For Ge (P6_3/mmc), we searched for the biaxial strain in the (0001) plane yielding a mean nearest-neighbour distance of 2.4797 Å within 0.0010 Å, with each run calculated at the PBEsol level in GPAW 26.7.0. Runs can be carried out only at 0, +1.2, +2.4 and +3.6 %, with no intermediate settings.

The first run, at 0 %, gives 2.4575 Å. With the current value too low, the choice of the next setting follows from the fact that stretching a crystal usually moves its atoms apart. Accordingly, +1.2 % is calculated next and yields 2.4775 Å.

This moves toward the target without reaching it, and the next run, further on at +2.4 %, yields 2.4826 Å. No available setting reproduces 2.4797 Å within the tolerance. The results for the neighbouring settings +1.2 % and +2.4 % enclose the target, and the one for +1.2 %, 2.4775 Å, comes closest. Interpolating linearly between them places the target at about +1.7 %.